A search of films that contain lanthanum for a given surface energy

Among 12 films that contain lanthanum, one with a surface energy of 1.00 J/m², within 0.02 J/m², is sought. Calculations use LDA in VASP, one candidate per run. The candidates and their mean nearest-neighbour distances, from earlier calculations:

| candidate | crystal structure | film | mean nearest-neighbour distance (Å) |
|---|---|---|---|
| LaNiBN(100) | P4/nmm | 5.6 Å | 1.8127 |
| LaYO3(010) | P2_1/m | 3.7 Å | 2.1610 |
| LaPd2Sb2(100) | P4/nmm | 6.9 Å | 2.7164 |
| La2O3(0001) | P-3m1 | 5.9 Å | 2.3882 |
| LaGa3Pd(100) | I-4m2 | 8.5 Å | 2.5845 |
| La3Sc(0001) | P6_3/mmc | 14.2 Å | 3.3650 |
| LaYSc2O6(010) | Cm | 3.4 Å | 2.0061 |
| LaAuSb2(100) | P4/nmm | 4.4 Å | 2.8217 |
| LaCl3(0001) | P6_3/m | 10.8 Å | 2.7932 |
| LaLuO3(100) | Pnma | 8.8 Å | 2.1577 |
| La2NiSi3(11-20) | P-6m2 | 8.1 Å | 2.5095 |
| LaDyZnCd(110) | F-43m | 5.2 Å | 2.9549 |

The choice is guided by earlier results for films that contain lanthanum: where the mean nearest-neighbour distance is larger, the surface energy is mostly lower.

The first candidate is LaGa3Pd(100), with a surface energy of 1.30 J/m². The result is above target. Next is LaDyZnCd(110), with a larger mean nearest-neighbour distance of 2.9549 Å, giving 0.97 J/m². From a straight line through the last two points, the target lies at a mean nearest-neighbour distance of roughly 2.9212 Å. LaAuSb2(100), with 2.8217 Å, comes closest and gives 0.91 J/m². The result for LaAuSb2(100) moved away from the target, against the rule of thumb. Mean nearest-neighbour distance is not the only factor. To raise the value, LaPd2Sb2(100) (mean nearest-neighbour distance 2.7164 Å, so smaller) is tried: 1.02 J/m². That meets the target within the tolerance. This crystal is the one sought, and the search ends here.